Calculations with rev-vdW-DF2 in VASP 6.6.1 are performed on one candidate at a time to find which of 11 crystals that contain niobium has a density of states near the Fermi level of 0.44 states/eV per atom, within 0.03 states/eV per atom. The mean nearest-neighbour distance of each candidate, known from earlier calculations, is listed in the following table.

\begin{tabular}{lr}
\hline
candidate & mean nearest-neighbour distance (Å) \\
\hline
ZrNbVS6 (P3m1) & 2.472 \\
YNbTe2Se2 (P-6m2) & 2.825 \\
NbRu (CsCl type) & 2.733 \\
NbTeSe (P-6m2) & 2.710 \\
NbMoSe3S (P3m1) & 2.532 \\
NbFeSe4 (P-6m2) & 2.510 \\
NbVTe2Se2 (P-6m2) & 2.654 \\
Nb3Sb (Pm-3n) & 2.721 \\
NbFeS4 (P-6m2) & 2.375 \\
NbReSe3S (P3m1) & 2.522 \\
NbSiSnC (Pmm2) & 2.142 \\
\hline
\end{tabular}

The choice of candidates was guided by earlier results for crystals that contain niobium, according to which those with a larger mean nearest-neighbour distance mostly show a higher density of states near the Fermi level.

A value of 0.78 states/eV per atom is found for the first candidate, NbReSe3S. This result is too high, so a crystal with a smaller mean nearest-neighbour distance is taken next: ZrNbVS6, with a mean nearest-neighbour distance of 2.472 Å. It gives 0.45 states/eV per atom. With 0.45 states/eV per atom, ZrNbVS6 meets the target, after two runs in total.